Which of 14 crystals that contain indium has a density of 7.61 g/cm³, within 0.10 g/cm³, is examined here with PBEsol+D3(BJ) in the unnamed code, the density being calculated for one candidate at a time.

The mean atomic mass is already known for each candidate and is listed in the following table.

```
candidate,structure,mean atomic mass (u)
In3Se,Cu3Au type,106
CaIn,CsCl type,77
InSb3,Fm-3m,120
In3Sb,P4/mmm,117
InPd,CsCl type,111
In3As,Cu3Au type,105
In3Sb,Cu3Au type,117
In3Se,P4mm,106
InAs,zinc blende,95
InSe,R3m,97
InTe,rock salt,121
InSe,C2/m,97
In2Sb,P6_3/mmc,117
InP,zinc blende,73
```

Earlier results for crystals that contain indium show that those with a higher mean atomic mass mostly have a higher density. This trend was used to guide the choice of candidates. Calculation of InP as the first candidate yields 4.90 g/cm³. The result lies below the target. Accordingly, InSe (R3m), whose mean atomic mass of 97 u is higher, is calculated next and gives 5.88 g/cm³. To raise the result, a crystal with a higher mean atomic mass is selected: InPd (111 u). Its calculation yields 11.13 g/cm³. The last two results, joined by a straight line, indicate a mean atomic mass of approximately 102 u. The candidate closest to this, In3As (105 u), gives 7.63 g/cm³. This crystal is therefore the one that was sought, and the search was concluded after four runs.